The aim is to find the biaxial strain in the (0001) plane at which the density of GeSb2Te4 (R-3m) reaches 6.495 g/cm³, to within 0.008 g/cm³. Calculations with PET-OMat-S in UPET are used for this. The choice of setting is confined to -2.4, -1.2, 0, +1.2 and +2.4 %.

Starting at 0 % gives 6.538 g/cm³.
With the result too high and given that stretching a crystal usually lowers its density, the search moves to +1.2 %: 6.496 g/cm³.
This is within the tolerance, so the search ends.